Problem: at which strain along [110] under uniaxial stress does the density of HfTiN2 (P4/mmm) reach 10.053 g/cm³, to within 0.010 g/cm³? We answer this with PBEsol calculations in VASP. Keep in mind that calculations are available only at -1.6, -0.8, 0, +0.8 and +1.6 %, so the answer has to be one of these settings.

We start at -0.8 % and obtain 10.167 g/cm³. So far the result is too high. Recall that stretching a crystal usually lowers its density. Following that, we try +0.8 % next and obtain 10.052 g/cm³. The target is met within the tolerance, and the search is complete.